### Using the share of Cd replaced by Ca to reach a target longitudinal speed of sound for CdO (rock salt)

Here we want to know what share of Cd replaced by Ca brings the longitudinal speed of sound of CdO (rock salt) to 6.97 km/s, within a tolerance of 0.10 km/s. Each step is a calculation with PBEsol using VASP 6.6.1. You cannot pick any value you like here. Runs are possible at 0, 25, 50, 75 and 100 %, and at no other settings.

Starting at 25 %, the result is 5.55 km/s. That is too low. With only one run, we do not yet know which way to go, so a second run is made at 0 %. It gives 5.09 km/s. Wrong direction this time, so we go to the other side, to 50 %. The result is 6.13 km/s. Using a straight line through the two latest results, the estimate is about 90 %. The closest setting we can use is 100 %, and it yields 8.07 km/s. A straight line through the last two runs reaches the target at about 72 %. The nearest available setting is 75 %, which gives 6.92 km/s. This result is close enough to the target of 6.97 km/s, and the search stops here after five runs.